Which of these 13 crystals of three elements reaches a mean nearest-neighbour distance of 1.89 Å, to within 0.03 Å? To find out, we run PET-OMAD-S calculations in UPET 0.3.1, one crystal after another. The following table gives the mean atomic mass of each candidate, known before the search starts.

```
candidate         structure  mean atomic mass (u)
K2Si2O5              I4_1/a                 23.82
BaMo3Se3             P6_3/m                 94.58
FeNiB2               Pmn2_1                 34.04
MgIn2S4              spinel                 54.60
Ta3CN2                 Amm2                 97.15
MgGeN2                  R3m                 31.24
ZrTaV4                 Pmma                 79.32
Ga6PN5                 P3m1                 43.28
Zn2CuAu             Heusler                 97.82
Cu2HgBr4              I-42m                 92.47
CaSnBi2              P4/mmm                144.19
Hg4Te3S               P-43m                152.15
CaMoO3     cubic perovskite                 36.80
```

Previous results for crystals of three elements show mean nearest-neighbour distance mostly increasing with mean atomic mass, so the candidates are chosen with that in mind.

First up is MgIn2S4. The calculation gives a mean nearest-neighbour distance of 2.51 Å. That is too high, so we move to a crystal with a lower mean atomic mass: K2Si2O5, at 23.82 u. It gives 1.83 Å. From the last two results, a linear estimate gives a mean atomic mass of about 26.54 u. MgGeN2, at 31.24 u, is the closest remaining candidate, and the calculation gives 1.88 Å. This is the crystal we were looking for, and the search ends here.